## Biaxial strain in the (0001) plane as a means of setting the mean nearest-neighbour distance of La2WO6 (R-3)

Using VASP at the PBE level, we search for the biaxial strain in the (0001) plane at which the mean nearest-neighbour distance of La2WO6 (R-3) equals 2.025 Å within 0.001 Å. The set of settings at which runs were possible comprises -1.5, 0, +1.5 and +3 % and no others.

We begin at 0 %, which gives 2.027 Å.

The value obtained so far is too high. Since stretching a crystal usually moves its atoms apart, the next run used −1.5 %, which gave 2.025 Å.

With this result inside the tolerance, the search is complete after two runs in total.